At which biaxial strain in the (0001) plane does the density of ZrN (NiAs type) come to 7.198 g/cm³, within 0.008 g/cm³? This was determined from PBE calculations in VASP. Only the settings -1.5, -1, -0.5 and 0 % are accessible in the present set of runs.

A first calculation at -1 % results in 7.311 g/cm³.

At this stage the result was too high. It is known that stretching a crystal usually lowers its density, so -0.5 % was chosen next, giving 7.255 g/cm³.

At 0 %, the setting closest to the linear estimate of +0.01 %, the result is 7.199 g/cm³.

This meets the target: at 0 %, the value is 7.199 g/cm³, after three runs in total.